At which thickness of a film with (110) faces does the band gap of CdS (zinc blende) come to 3.34 eV, within 0.01 eV? This is answered by PBE0@PBE calculations carried out in GPAW. All structures had been relaxed with PBEsol before the values were calculated. Results can be obtained at 6.2, 8.3, 10.4 and 12.5 Å and at no intermediate or additional settings.

Starting at 10.4 Å, the result is 3.22 eV. Since the result is too low and one run does not show the direction, 12.5 Å is tried next. The result is 3.15 eV. The direction was wrong. A run on the other side, at 8.3 Å, gives 3.34 eV. Since the target is reached within the tolerance, the search is complete.